**A search over the strain along [001] under uniaxial stress for a target uniaxial stress in BiClO (P4/nmm)**

Here I looked for the strain along [001] under uniaxial stress that gives BiClO (P4/nmm) a uniaxial stress of 0.4 GPa, allowing a deviation of 0.1 GPa. All runs used LDA in GPAW 26.7.0. Since the calculations can only be done at -2, -1, +1 and +2 %, the question really comes down to which of these settings gets closest.

At -1 %, the starting point, the result is -0.5 GPa. The current result is too low, and more stretching needs more tensile stress. Putting those two together, the next setting to try was +1 %. It gave 0.5 GPa. This result is within the tolerance, which ends the search. An interpolation between the runs puts exactly 0.4 GPa at about +0.80 %.